### Candidates for a target transverse speed of sound among crystals of 5 elements

This memo records a search among 14 crystals of 5 elements for a transverse speed of sound of 2.523 km/s within 0.090 km/s, calculating one candidate at a time with r2SCAN in the unnamed plane-wave code.

Known volumes per atom of the candidates, from earlier calculations, are as follows.

```
candidate             volume per atom (Å³)
LaNbSiGeO8 (I-4m2)                    12.2
LiTaNbAgO6 (R3)                       11.6
Li2In4Bi2SeS3 (C2)                    28.0
Cd3HgTe2SeS (Cm)                      31.1
Ag2H6SeSO10 (P1)                      11.6
Al2GaCd3Bi3Te3 (Cm)                   33.6
Li2In4Bi2Se3S (C2)                    29.4
Al4NiPtIrRu (Pmmm)                    13.1
ZnAlGaSiAs4 (I-4)                     22.1
BaSrZrTiO6 (I-4)                      13.4
Sr2TiTaNi2As4 (C222)                  20.5
Al2Ga2Sb2PN (P2)                      21.2
Ga2CuAgTe3Se (P1)                     27.5
ZnGa2CdCu2S6 (P1)                     19.8
```

Among crystals of 5 elements, volume per atom and transverse speed of sound mostly move in opposite directions in earlier results: a larger volume per atom goes with a lower transverse speed of sound. The search uses this.

The first candidate is LaNbSiGeO8, with a transverse speed of sound of 3.738 km/s. Since the value exceeds the target, ZnAlGaSiAs4 is chosen next for its larger volume per atom of 22.1 Å³. Result: 3.208 km/s. The last value is too high. Moving to a larger volume per atom, the next candidate is Li2In4Bi2SeS3, with 28.0 Å³. It gives 1.729 km/s. To raise the value, a crystal with a smaller volume per atom is taken: Ga2CuAgTe3Se, at 27.5 Å³. Its result is 1.974 km/s. Search closed without a match. The results so far and the search rule place the wanted crystal at a volume per atom between 22.1 Å³ and 27.5 Å³. None of the untried candidates falls in that interval. Closest result: Ga2CuAgTe3Se, at 1.974 km/s.